Finding the biaxial strain in the (100) plane that gives Ga4SbAsP2 (Pmm2) a chosen strain normal to the plane

The task is to find the biaxial strain in the (100) plane at which Ga4SbAsP2 (Pmm2) has a strain normal to the plane of −1.155 %, within 0.100 %. The calculations use GFN1-xTB in tblite. Runs are possible only at -2, -1, +1 and +2 %.

The first run is at +1 % and gives −0.647 %. So far the value is too high. It is known that a crystal that is stretched in a plane usually gets thinner across it. This points to +2 % as the next setting. The result is −1.194 %. This is within the tolerance. The search ends.